**Biaxial strain in the (010) plane as a control on the electronic permittivity of Cu2SiS3 (Cmc2_1)**

The task was to find the biaxial strain in the (010) plane that brought the electronic permittivity of Cu2SiS3 (Cmc2_1) to 7.88, within 0.01. Calculations were done with r2SCAN+D3(BJ) in the unnamed plane-wave code. The geometries used here came from an earlier relaxation with r2SCAN. The search was limited to the settings for which runs were possible, namely 0, +0.75, +1.5 and +2.25 %.

A first run at 0 % gave 7.82. Because the first run, at an extreme setting, already gave a value that was too low, the search could only move in one direction. +1.5 % came next and gave 7.88. This was within the tolerance, and the search ended after two runs.